**Data for crystals that contain magnesium: locating a given band gap**

Calculations with LDA in SIESTA are used to find, among 12 crystals that contain magnesium, one whose band gap is 4.553 eV within 0.200 eV. Candidates are taken one at a time. The geometries were taken from an earlier relaxation with PBEsol.

The mean atomic mass of each candidate is already known and is listed below.

| candidate | structure | mean atomic mass (u) |
|---|---|---|
| Mg3Hf4SnO12 | Im-3 | 54.88 |
| Mg4Ta2O9 | P321 | 40.21 |
| Mg3Cu3P4 | P-43m | 38.74 |
| MgSiO3 | C2/c | 20.08 |
| Mg2SiGeO6 | Cc | 24.53 |
| Mg3Zn2O5 | C2/m | 28.37 |
| Mg6BiAs3 | Cm | 57.96 |
| Mg2ZnNiSn2 | R3m | 68.35 |
| MgZrInRu | F-43m | 82.85 |
| CaMgS2 | P4/mmm | 32.13 |
| MgCd3Te2Se2 | P3m1 | 96.83 |
| CaMgS2 | R-3m | 32.13 |

Previous work on crystals that contain magnesium shows that a higher mean atomic mass usually goes with a smaller band gap. Within crystals that contain magnesium, this serves as a guide when choosing which candidate to calculate.

Beginning with Mg6BiAs3, the result is 0.317 eV. The result is below the target, which points to a crystal with a lower mean atomic mass. MgSiO3, whose mean atomic mass is 20.08 u, gives 4.551 eV. Being within the tolerance, this crystal satisfies the search, and no further candidates are examined.